Which of 8 crystals of space group P-43m that contain nitrogen has an estimated Vickers hardness of 16.10 GPa, within 0.40 GPa? The estimated Vickers hardness is calculated for one candidate at a time with r2SCAN in the unnamed plane-wave code.

Below is the volume per atom for every candidate. These values were calculated earlier.

| candidate | volume per atom (Å³) |
|---|---|
| Al4PN3 | 12.6 |
| In4P3N | 22.9 |
| In4PN3 | 17.8 |
| GaIn3N4 | 14.4 |
| B4PN3 | 7.3 |
| Ga3InN4 | 12.3 |
| Ga4PN3 | 13.4 |
| AlIn3N4 | 14.1 |

Earlier results for crystals of space group P-43m that contain nitrogen show that a larger volume per atom mostly goes with a lower estimated Vickers hardness. This guides the choice of candidates.

First candidate: B4PN3, with an estimated Vickers hardness of 41.52 GPa. This is too high. A crystal with a larger volume per atom is next: In4PN3, with 17.8 Å³. It gives 6.76 GPa. By a straight line through the last two results, the target lies at a volume per atom of about 15.0 Å³. Among those not yet calculated, GaIn3N4 is closest, with 14.4 Å³. Its result is 9.88 GPa. Below the target. The search turns to Ga3InN4, whose volume per atom is 12.3 Å³, a smaller value. Its result is 13.90 GPa. This search ends with no crystal found. It used four runs. The wanted volume per atom is expected between 7.3 Å³ and 12.3 Å³, based on the results and the search rule. The candidates not yet computed all fall outside that range. The best result is 13.90 GPa, obtained for Ga3InN4.